### Formation energy among crystals of four elements

Target: a formation energy of −1.739 eV/atom, within 0.080 eV/atom. Candidates: 14 crystals of four elements. Method: PBEsol in VASP 6.6.1, one calculation at a time.

The table gives the mean atomic mass, known for all candidates.

\begin{tabular}{lr}
\hline
candidate & mean atomic mass (u) \\
\hline
TaAl2W3Mo2 (C2) & 122.3 \\
HfTi2TaN4 (Pmm2) & 63.9 \\
La6In8ICl (I4/m) & 119.6 \\
NaYCo4O8 (F-43m) & 34.0 \\
Y2GaInN4 (Pm) & 52.3 \\
Ga4Sb2PN (R3m) & 70.9 \\
Mg3Ag2P2Se (P4/mmm) & 53.7 \\
AlInCu2Se4 (I-4) & 73.1 \\
Zr2HfNbN4 (P-6m2) & 63.7 \\
ScAlCu2O4 (P2/m) & 32.9 \\
Na4VInO6 (Cm) & 29.5 \\
Zr2V2SiGe (P4mm) & 64.2 \\
LiCrPBr (P3m1) & 42.5 \\
BaCaSnO4 (Cmc2\_1) & 51.4 \\
\hline
\end{tabular}

In crystals of four elements, the formation energy is mostly higher where the mean atomic mass is higher. Earlier results show this, and we use it to choose.

1. The first candidate is ScAlCu2O4. Its formation energy comes out at −2.247 eV/atom.
2. The value falls short. The choice moves to a higher mean atomic mass: BaCaSnO4, at 51.4 u. It gives −2.457 eV/atom.
3. The result for BaCaSnO4 moved away from the target. This goes against the rule of thumb. So the mean atomic mass is not all that counts. The search goes on. Since the result is too low, the next candidate has a higher mean atomic mass. This is AlInCu2Se4, with 73.1 u. Its result: −0.504 eV/atom.
4. A straight line through the last two results puts the target at a mean atomic mass of about 59.4 u. Of the candidates left, Zr2HfNbN4 comes nearest, at 63.7 u. It gives −1.772 eV/atom.

This is the crystal that was sought.